## Minimum direct gap of Ti3SiO8 (P2/m) as a function of biaxial strain in the (001) plane

This memo describes a search for the biaxial strain in the (001) plane at which Ti3SiO8 (P2/m) has a minimum direct gap of 1.731 eV, with a tolerance of 0.010 eV. The calculations use PBEsol in FLEUR. Only the following settings can be evaluated: -3.6, -2.4, -1.2 and 0 %.

The search begins at -1.2 %, which gives 1.526 eV. The result lies below the target. To establish the direction, a second run is carried out at -2.4 %, which yields 1.615 eV. The linear estimate based on the last two runs is approximately -4.0 %. The closest setting that can be used is -3.6 %, and it yields 1.731 eV. The result agrees with the target of 1.731 eV within the tolerance, so no further runs are needed.